This search looks among 10 crystals of three elements for one with a band gap of 0.8 eV, within 0.1 eV. Candidates are calculated one by one with LDA in GPAW 26.7.0.

The following table lists the candidates with their mean atomic mass, known beforehand.

| candidate | structure | mean atomic mass (u) |
|---|---|---|
| PbAs2O6 | P-31m | 50.34 |
| TiW2N3 | P-6m2 | 76.26 |
| B3SbAs2 | Imm2 | 50.67 |
| Ti2AlGa | Pmm2 | 48.11 |
| AlIn2As3 | P3m1 | 80.23 |
| CsW2O6 | Fd-3m | 66.29 |
| Al3InP4 | P-43m | 39.96 |
| Li4BrN | R-3m | 20.28 |
| VAlC2 | P6_3mc | 25.49 |
| SrCaO2 | R-3m | 39.92 |

For crystals of three elements, earlier results link the mean atomic mass and the band gap. A higher mean atomic mass mostly means a smaller band gap. The choice of candidates follows this rule.

First, CsW2O6 is calculated. The result is 0.0 eV.

Since the value is too low, we move to a lower mean atomic mass. The candidate is B3SbAs2 (50.67 u), which gives 0.8 eV.

The value fits the target within the tolerance. The search ends after two runs.